The aim is to find the strain along [001] under uniaxial stress at which the mean nearest-neighbour distance of CaSe (rock salt) equals 2.9421 Å to within 0.0005 Å. I use MACE-MPA-0+D3(BJ) calculations carried out with MACE 0.3.16. For this question I was limited to 0, +0.75, +1.5 and +2.25 %.

At 0 %, the first calculation yields 2.9457 Å. I began at an extreme of the setting range and obtained a value above the target. That left settings on one side only, and I continued with +1.5 %, which yielded 2.9392 Å.

The last two runs, joined by a straight line, put the target at roughly +0.83 %. At +0.75 %, the nearest available setting, I find 2.9424 Å. The result agrees with 2.9421 Å within the tolerance, which concluded the search. In total I made three runs.

All calculations described above appear in the following table, in the order they were made.

| strain (%) | mean nearest-neighbour distance (Å) |
|---|---|
| 0 | 2.9457 |
| 1.5 | 2.9392 |
| 0.75 | 2.9424 |